The question is which of 12 crystals of space group Pmm2 that contain oxygen has a band gap of 3.44 eV, within 0.10 eV. I calculate the band gap for one candidate at a time with PBE in CP2K. Before starting, I collect the known formation energy of each candidate from earlier calculations in a table.

| candidate | formation energy (eV/atom) |
|---|---|
| Sr2ZrHfO6 | −3.34 |
| LaTaPb2O6 | −2.23 |
| BaCaTi2O6 | −3.09 |
| YTaPb2O6 | −2.37 |
| HfTiGe2O6 | −2.28 |
| ZrTi2Pb3O9 | −2.33 |
| Na2CdGeO4 | −1.29 |
| ScTaPb2O6 | −2.40 |
| Sr2ZrPbO6 | −2.43 |
| ZrTiSn2O6 | −2.33 |
| Ba2HgGeO5 | −1.65 |
| NaLaZr2O6 | −3.15 |

Among crystals of space group Pmm2 that contain oxygen, a higher formation energy has mostly gone with a smaller band gap in earlier results. I let this guide my choice.

I begin with ScTaPb2O6 and obtain a band gap of 2.55 eV. With the result below the target, I go to a lower formation energy and calculate NaLaZr2O6 (−3.15 eV/atom). It gives 3.50 eV. The result is close enough to 3.44 eV, so this crystal is my answer.